The task is to find, among 10 films with (11-20) faces, one with a density of states near the Fermi level of 0.88 states/eV per atom ± 0.03 states/eV per atom. The candidates are calculated one after another with r2SCAN in VASP.

The mean nearest-neighbour distance of each candidate is known from earlier calculations and is listed below.

| candidate | crystal structure | film | mean nearest-neighbour distance (Å) |
|---|---|---|---|
| MoP(11-20) | WC type | 8.0 Å | 2.41 |
| Ti2TaW3(11-20) | P3m1 | 9.0 Å | 2.65 |
| ZrTiN2(11-20) | P-6m2 | 4.6 Å | 2.02 |
| SrHfB2C2(11-20) | P-3m1 | 7.4 Å | 1.98 |
| TiAlN2(11-20) | R-3m | 5.8 Å | 1.96 |
| NbAlN2(11-20) | R-3m | 8.7 Å | 1.99 |
| TaB2(11-20) | P6/mmm | 6.2 Å | 1.98 |
| Al3Ir(11-20) | R-3m | 8.6 Å | 2.57 |
| AlCu(11-20) | WC type | 4.1 Å | 2.45 |
| NbP(11-20) | WC type | 6.6 Å | 2.47 |

Among films with (11-20) faces, earlier results show a common trend: the larger the mean nearest-neighbour distance, the higher the density of states near the Fermi level, in most cases. This trend directs the search.

For TiAlN2(11-20), chosen first, the result is 0.40 states/eV per atom. The last value is too low. Choosing a larger mean nearest-neighbour distance leads to MoP(11-20), with a mean nearest-neighbour distance of 2.41 Å, which gives 0.89 states/eV per atom. Since this value is within the tolerance of the target, the crystal is the one sought, found after two runs.